For FeSi (P2_13), we look for the strain along [001] under uniaxial stress that gives a volume per atom of 10.865 Å³ within 0.010 Å³. Each run is a calculation with PBE in VASP 6.6.1. Calculations can be carried out only at the following settings: -3, -2, -1 and 0 %.

At 0 %, the calculation yields 10.999 Å³. It is known that stretching a crystal usually gives it more volume. With the present value too high, the search therefore continues with -2 %, and the result is 10.896 Å³.

A straight line through the last two runs reaches the target at about -2.6 %. The nearest available setting is -3 %, which gives 10.847 Å³. Since -3 % and -2 % are neighbouring settings whose results bracket the target of 10.865 Å³, and neither result is within the tolerance, no available setting satisfies the condition. The nearest result is 10.847 Å³, obtained with -3 %. By linear interpolation the target corresponds to about -2.6 %.